Candidates from a set of 10 single layers are calculated one at a time with PBE in PySCF 2.15.1, until one shows an electron affinity of 5.2 eV within 0.1 eV. The structures come from a prior relaxation with PBE+D3(BJ).

For each candidate, the band gap is known from earlier calculations and appears in the table below.

| candidate | band gap (eV) |
|---|---|
| Hf3SeS5 | 1.195 |
| WSe2 | 1.679 |
| Au2WS4 | 1.207 |
| CaPb3I8 | 2.805 |
| WMoSe4 | 1.547 |
| ZrHfSe4 | 0.418 |
| SnS2 | 1.560 |
| InTe | 1.608 |
| BiSbTe2Se | 0.797 |
| MoS2 | 1.800 |

We rely on earlier results for single layers, in which a larger band gap mostly accompanies a smaller electron affinity, to select among the candidates.

1. A first calculation for WSe2 gives 3.3 eV.
2. The value falls short of the target, and we choose ZrHfSe4, whose band gap is smaller at 0.418 eV. It gives 5.2 eV.

The result identifies this crystal as the one sought.